**Ta2O5 (C2/c): volume per atom controlled by pressure**

Target: a volume per atom of 11.36 Å³ ± 0.05 Å³ for Ta2O5 (C2/c). Setting varied: pressure. Method: PBEsol, run in VASP 6.6.1. Runs are possible only at the following settings: 0, 3, 6 and 9 GPa.

First run: 0 GPa, giving 12.00 Å³. 6 GPa is chosen next, because the value is too high and pressure lowers the volume per atom. It gives 11.45 Å³. The last step went the right way but not far enough. The next run, at 9 GPa, gives 11.21 Å³. The target 11.36 Å³ lies between the results of the neighbouring settings 6 GPa and 9 GPa, yet both miss the tolerance. Closest: 6 GPa, giving 11.45 Å³. Linear interpolation puts the target at about 7.1 GPa.